At what share of In replaced by Al does the mean nearest-neighbour distance of GaIn3N4 (Cm) reach 1.9736 Å, to within 0.0080 Å? We answer this with calculations using r2SCAN in the unnamed code. We can carry out runs at 0, 33.3, 66.7 and 100 % and at no other settings.

We begin at 100 % and obtain 1.8945 Å.

Starting at an end of the range gave a value that was too low. That leaves a single direction to search in, and the next choice is 33.3 %. It yields 1.9745 Å. The search is finished, since this value is close enough to 1.9736 Å. It took two runs.